Finding the biaxial strain in the (110) plane that gives K2NaAlF6 (Fm-3m) a chosen density

For K2NaAlF6 (Fm-3m), the density is to reach 2.815 g/cm³, within 0.006 g/cm³. The biaxial strain in the (110) plane needed for this is found with PBE+D3 calculations in GPAW. Values can be obtained at 0, +1, +2 and +3 %, but not in between.

At 0 %, the first run gives 2.890 g/cm³. So far the value is too high. It is known that stretching a crystal usually lowers its density. The search therefore moves to +1 %, which gives 2.852 g/cm³. A straight line through the last two runs reaches the target at about +2.0 %. The nearest setting available is +2 %. It gives 2.814 g/cm³. The result is close enough to the target. The search took three runs.